Question: at which strain along [100] under uniaxial stress does the density of states near the Fermi level of VNiPt (Imm2) reach 0.814 states/eV per atom, within 0.004 states/eV per atom? Calculations with LDA in FLEUR answer it. A prior relaxation with PBEsol supplies the structures used here. Runs are possible only at -2, -1, 0, +1 and +2 %.

Starting at 0 %, the calculation returns 0.789 states/eV per atom.

The result falls short of the target. With one run the direction is unknown, so the next run uses −1 %, which gives 0.765 states/eV per atom.

The linear estimate from the last two runs is about +1.0 %. We run at +1 %, the closest available setting, and get 0.812 states/eV per atom.

The setting +1 % meets the target with 0.812 states/eV per atom.